## Finding the right pressure for the volume per atom of ZnPbTeSe (Fmmm)

Which pressure puts the volume per atom of ZnPbTeSe (Fmmm) at 23.085 Å³, allowing 0.200 Å³ either way? Runs with PBEsol in GPAW 26.7.0 provide the answer. Runs were possible at a fixed set of values, namely 0, 2, 4 and 6 GPa.

A first run at 6 GPa returns 22.427 Å³. A known effect guides the next step: pressure lowers the volume per atom. The value so far is too low. So the search moves to 4 GPa. That run gives 23.205 Å³. That counts as a match for 23.085 Å³. The search stops after two runs.